This search varies the pressure for NaYGe2O6 (P4/mmm). The target is a minimum direct gap of 3.770 eV, give or take 0.060 eV. The calculations use HSE06@PBE in GPAW. Before these calculations, the structures had been relaxed with PBEsol. The runs are limited to 0, 4, 8 and 16 GPa.

The first run, at 4 GPa, gives 3.885 eV.

Too high so far. To find the direction, we try 16 GPa. The result is 4.640 eV.

Wrong direction. The next run goes to the other side, at 0 GPa, and yields 3.595 eV.

The target of 3.770 eV lies between the results for 0 GPa and 4 GPa. Neither result is within the tolerance. The closer one is 4 GPa, with 3.885 eV. A straight line between the two results reaches the target at about 2.4 GPa.